Here is the search for an effective hole mass of 1.16 mₑ, within 0.06 mₑ, among 14 crystals that contain lead. Each candidate was calculated in turn with PBEsol in VASP 6.6.1. For each candidate, the band gap is known from previous calculations:

| candidate | band gap (eV) |
|---|---|
| Cs2CdPbBr3Cl3 (R3m) | 2.016 |
| SrHf2PbO6 (Amm2) | 3.392 |
| Cs2SnPbIBr5 (Pmmm) | 0.654 |
| Li2Ta2PbO7 (I4/mmm) | 2.201 |
| Zn3HgPbS5 (R3m) | 0.580 |
| Ti3PbO8 (Cmmm) | 0.944 |
| Zn3PbTe2Se2 (Pm) | 0.497 |
| SnPb5Te6 (C2/m) | 0.391 |
| SrHf2PbO6 (Pmm2) | 3.422 |
| Sc2ZrPbO6 (P4/mmm) | 0.849 |
| ZnPb3Se2S2 (P3m1) | 0.793 |
| Cd4Pb2SeS5 (P3m1) | 0.922 |
| La2ZrPbO6 (P2_1/c) | 1.065 |
| CdPbTeSO6 (Pm) | 2.173 |

The guide here was a trend from earlier results for crystals that contain lead, in which a larger band gap mostly comes with a larger effective hole mass.

La2ZrPbO6 came first and gave 1.65 mₑ.

The value was above the target. Going to a smaller band gap meant SnPb5Te6, at 0.391 eV, which gave 0.09 mₑ.

The last two results, joined by a straight line, point to a band gap of about 0.853 eV. Among those left, Sc2ZrPbO6 is closest with 0.849 eV. Its result was 1.08 mₑ.

A straight line through the last two results puts the target at a band gap of about 0.886 eV. Of the candidates left, Cd4Pb2SeS5 comes nearest (0.922 eV), and it gave 1.16 mₑ.

That puts it within the tolerance, so I stopped the search with this crystal.